Aim: find the pressure at which TiAl (P4/mmm) has a Fermi velocity of 3.73 ×10⁵ m/s, within 0.01 ×10⁵ m/s, using PBE in VASP. Calculations can be done at 0, 1.5, 3 and 6 GPa and at no other settings.

A first run at 1.5 GPa yields 3.66 ×10⁵ m/s. The result is too low. To find the direction, a second run is made at 3 GPa, which gives 3.69 ×10⁵ m/s. Drawing a straight line through the last two results puts the target near 5.0 GPa. The closest available setting is 6 GPa, which gives 3.73 ×10⁵ m/s. With this result inside the tolerance, the search is complete.